### Crystals of two elements: which one has the wanted maximum zone-centre phonon frequency without LO shift

The target is a maximum zone-centre phonon frequency without LO shift of 426.2 cm⁻¹, with a tolerance of 10.0 cm⁻¹. There are 11 crystals of two elements to choose from. Each maximum zone-centre phonon frequency without LO shift comes from a PBE+D3 calculation in CP2K. The table below lists the mean nearest-neighbour distance of each candidate. These values come from earlier calculations.

```json
[
  {"candidate": "HgTe", "structure": "P3_221", "mean nearest-neighbour distance (Å)": 2.7870},
  {"candidate": "LuF3", "structure": "P-3m1", "mean nearest-neighbour distance (Å)": 2.2252},
  {"candidate": "Li2Se", "structure": "antifluorite", "mean nearest-neighbour distance (Å)": 2.5504},
  {"candidate": "SiC", "structure": "R-3m", "mean nearest-neighbour distance (Å)": 1.7563},
  {"candidate": "SiSn", "structure": "R-3m", "mean nearest-neighbour distance (Å)": 2.4907},
  {"candidate": "SrCd", "structure": "CsCl type", "mean nearest-neighbour distance (Å)": 3.5065},
  {"candidate": "GaSb", "structure": "wurtzite", "mean nearest-neighbour distance (Å)": 2.6772},
  {"candidate": "Li2S", "structure": "antifluorite", "mean nearest-neighbour distance (Å)": 2.4289},
  {"candidate": "CdTe", "structure": "P6_222", "mean nearest-neighbour distance (Å)": 2.8657},
  {"candidate": "InAs", "structure": "zinc blende", "mean nearest-neighbour distance (Å)": 2.6645},
  {"candidate": "LaS", "structure": "rock salt", "mean nearest-neighbour distance (Å)": 2.9238}
]
```

Among crystals of two elements, a larger mean nearest-neighbour distance usually goes with a lower maximum zone-centre phonon frequency without LO shift. The search uses this to pick the next candidate.

Candidate one is Li2S. Its calculated maximum zone-centre phonon frequency without LO shift is 414.4 cm⁻¹. This is too low. So a crystal with a smaller mean nearest-neighbour distance is next: LuF3, with 2.2252 Å. It gives 432.2 cm⁻¹. LuF3 meets the target with 432.2 cm⁻¹.